This section looks for the thickness of a film with (110) faces at which Ca4ZnO5 (I4/m) has an electron affinity of 1.351 eV. A deviation of 0.005 eV is allowed. The calculations use PBE in Quantum ESPRESSO 7.5. Runs are possible only at the following settings: 5.3, 10.6, 15.9 and 21.1 Å.

The first calculation is at 21.1 Å. The result is 1.337 eV. The first result, taken at the outermost setting, was under the target. The search can only move one way from there, so 10.6 Å followed, giving 1.400 eV. The target is bracketed by the runs at 10.6 Å and 21.1 Å. A run in between, at 15.9 Å, gives 1.350 eV. The result matches 1.351 eV within the tolerance. So the search stops after three runs.